Finding the thickness of a film with (010) faces that gives ZnSiN2 (Pna2_1) a desired minimum direct gap

For ZnSiN2 (Pna2_1), we searched for the thickness of a film with (010) faces that brings the minimum direct gap to 3.071 eV, allowing a deviation of 0.007 eV, using LDA as implemented in SIESTA. Structural relaxation was carried out separately, with PBEsol, ahead of these calculations. Runs are available at 6.2, 9.4, 12.5 and 15.6 Å and at no other settings.

Beginning at 9.4 Å, we find 2.928 eV. The value lies below the target. With only one point we cannot tell the direction, so we tried 12.5 Å next and obtained 3.010 eV. The last step went the right way but not far enough, so we continued to 15.6 Å. This gives 3.071 eV. This meets the target of 3.071 eV within the tolerance, which concludes the search.